### Search over share of K replaced by Cs for the wanted transverse speed of sound of KCl (rock salt)

This part of the work searches over share of K replaced by Cs for KCl (rock salt) until its transverse speed of sound matches 1.398 km/s to within 0.040 km/s, using PET-OMAD-S calculations in UPET. Runs are only possible at 0, 25, 75 and 100 %.

We started at 75 % and got 1.494 km/s.
Since the value is too high and one run can't show the direction, we checked 25 % as well, which gives 1.900 km/s.
Wrong direction. Switching to the other side, at 100 %, we get 1.385 km/s.
With 1.385 km/s at 100 %, the target of 1.398 km/s is met, and we stop there after three runs.